The goal is a crystal with a maximum zone-centre phonon frequency without LO shift of 271.2 cm⁻¹, within 10.0 cm⁻¹, from a pool of 11 crystals that contain chlorine. Calculations with PET-OMat-S, run in UPET 0.3.1, check the candidates one by one.

Each candidate's mean nearest-neighbour distance has been calculated before. The values are as follows.

```
candidate            mean nearest-neighbour distance (Å)
Hg2BiCl (R3m)                                     2.8761
Li4AsCl (R-3m)                                    2.5211
ZnTl2Cl4 (P2_1)                                   2.5561
VCuCl2F (P2/m)                                    2.2771
Rb2Cd2I3Cl3 (P-4m2)                               3.0070
Cu2NCl (P3m1)                                     2.0066
Y2Mn2N3Cl3 (P-6m2)                                2.2645
Li3AuCl4 (I4/mmm)                                 2.5790
Li2HCl (R-3m)                                     2.3183
CaClF (P4/nmm)                                    2.5787
Ca2CuI2Cl4 (I4/mmm)                               2.5850
```

Within crystals that contain chlorine, earlier results link a larger mean nearest-neighbour distance to a lower maximum zone-centre phonon frequency without LO shift in most cases. That link steers the choice. Calculated first, Rb2Cd2I3Cl3 yields a maximum zone-centre phonon frequency without LO shift of 228.0 cm⁻¹. The result is too low. Aiming higher, we pick a candidate with a smaller mean nearest-neighbour distance, namely Hg2BiCl with 2.8761 Å, and obtain 122.0 cm⁻¹. The result for Hg2BiCl moved away from the target, against the rule of thumb, so mean nearest-neighbour distance is not all that counts. The search continues. Since the result is too low, the search turns to Ca2CuI2Cl4, whose mean nearest-neighbour distance is smaller at 2.5850 Å. Its result is 256.7 cm⁻¹. The last two results, taken along a straight line, suggest a mean nearest-neighbour distance of about 2.5537 Å. Among the remaining candidates, ZnTl2Cl4 with 2.5561 Å lies closest. Its result is 276.8 cm⁻¹. That matches the target of 271.2 cm⁻¹ within the tolerance, so the search ends with this crystal.